### Choice of biaxial strain in the (111) plane for a set Fermi velocity of ZrCu (CsCl type)

Which biaxial strain in the (111) plane gives ZrCu (CsCl type) a Fermi velocity of 3.053 ×10⁵ m/s? The tolerance is 0.007 ×10⁵ m/s. Runs with LDA+SOC in FLEUR MaX-R8.1 settle this. Relaxation of the structures was done separately, with PBEsol. The permitted settings are -2, -1, 0, +1 and +2 %. Runs at other settings are not possible.

At 0 % the result is 3.012 ×10⁵ m/s. The target is higher. With one run only, the way to go is unclear. The next run is at +2 %. It gives 2.932 ×10⁵ m/s.

By a linear estimate, the target lies near −1.0 %. The next run uses −1 %, which is nearest. It gives 3.050 ×10⁵ m/s. This value counts as a match for the target of 3.053 ×10⁵ m/s. The search ends here.